For Ir (fcc), the biaxial strain in the (001) plane is sought that gives a Drude plasma energy of 10.578 eV to within 0.040 eV. Each setting is evaluated with PBE in Elk. The calculations start from structures previously relaxed with PBEsol. Runs can be carried out at -3, -1.5, 0, +1.5 and +3 %, and at no other settings.

The search begins at 0 %, where the result is 10.696 eV. Too high a value after one run leaves the direction open, so -3 % is tried next and gives 11.152 eV. The previous step was in the wrong direction. A run on the opposite side, at +3 %, yields 10.350 eV. The last two runs, joined by a straight line, point to roughly +1.3 %. Since +1.5 % is the nearest setting available, it is calculated next and gives 10.551 eV. This lies within the tolerance, and the search ends.